To determine the biaxial strain in the (100) plane that gives MgZn3O4 (Cm) a minimum direct gap of 1.301 eV (within 0.004 eV), I performed calculations with PBE in SIESTA. Calculations are available only at the following settings: -4.5, -3, -1.5 and 0 %.

I started the search at 0 %, where the value comes out as 1.385 eV. I began at one end of the range of settings, and the result there was too high. All remaining candidates lie on the opposite side, so the second run uses -1.5 %. It gives 1.368 eV. Since the last change brought the value closer but not close enough, I went further, to -4.5 %, where the result is 1.301 eV. This meets the target of 1.301 eV within the tolerance, which concludes the search.